Calculations with PET-MAD-S 1.6+D3(BJ) in UPET serve to find the pressure that brings the density of ZrSe2 (CdI2 type) to 5.718 g/cm³, to within 0.010 g/cm³. Calculations are available only at 0, 0.5, 1 and 2 GPa, so the answer must be chosen from these settings.

A first calculation at 0 GPa yields 5.433 g/cm³.

It is known that pressure raises the density. The present value is too low, so the search moves to 1 GPa and obtains 5.587 g/cm³.

From a linear estimate based on the last two runs, the target should lie near 1.85 GPa. The run at 2 GPa, the nearest available setting, gives 5.722 g/cm³.

With this result inside the tolerance, the search stops.